**Finding the isotropic strain that gives CsPbCl3 (cubic perovskite) the pressure we want**

For CsPbCl3 (cubic perovskite), we look for the isotropic strain that brings the pressure to −1.3 GPa, within 0.1 GPa. Each run uses PBE in the unnamed code. The settings we can actually compute are +0.6, +1.2, +1.8, +2.4 and +3 %, and that is the full list.

We start at +3 % and get −1.6 GPa. Right now we are too low. Here the physics helps: compressing the lattice raises the pressure. That points us to +1.8 %, which gives −1.0 GPa.

If we draw a straight line through the last two points, it reaches the target near +2.40 %. We run the closest available setting, +2.4 %, and get −1.3 GPa. We are within the tolerance now, so we can stop. In total it takes three runs.